At which share of I replaced by F does the mean nearest-neighbour distance of RbI (rock salt) reach 3.402 Å, within 0.040 Å? Calculations with PBEsol in SIESTA 5.4.2 answer the question. Calculations are available only at 0, 25, 50, 75 and 100 %.

At 75 %, the first calculation gives 3.187 Å.

The value is too low, and a single run does not tell which direction to take, so a second run follows at 50 %, giving 3.395 Å. The result is within the tolerance, and with that the search is complete after two runs.